Which of the crystals of space group I-4m2 that contain arsenic has the wanted effective hole mass

Which of 12 crystals of space group I-4m2 that contain arsenic has an effective hole mass of 0.12 mₑ, within 0.01 mₑ? We calculate the effective hole mass for one candidate at a time, using PBE in VASP.

Earlier calculations give the band gap for each candidate. They are listed in the table below.

```
candidate,band gap (eV)
AlGa2As2P,1.07
Sc2AsPO8,3.80
Al5Sb3As2,1.06
Al3AsP2,1.52
AlIn2As2P,0.45
Al3Ga2As5,0.99
Al3Sb2As,0.88
Al2Ga3As5,0.72
Ga5As4P,0.40
Ga5AsP4,1.24
B8Bi3SbAs4,0.49
Al5AsP4,1.53
```

The choice was guided by earlier results for crystals of space group I-4m2 that contain arsenic. In that group, those with a larger band gap mostly have a larger effective hole mass.

We start with Al5Sb3As2. The result is 0.19 mₑ.

This is too high. So we pick a crystal with a smaller band gap: Al3Ga2As5, with 0.99 eV. It gives 0.16 mₑ.

That value is too high. We move to a smaller band gap and take Al3Sb2As, whose band gap is 0.88 eV. The result is 0.17 mₑ.

Al3Sb2As did not behave as expected. Its result is further from the target. This shows that band gap is not the only factor. We keep searching. Since the result is too high, we look for a smaller band gap. Al2Ga3As5 has 0.72 eV. Its result is 0.12 mₑ.

It meets the target within the tolerance. The search needed four runs to find this crystal.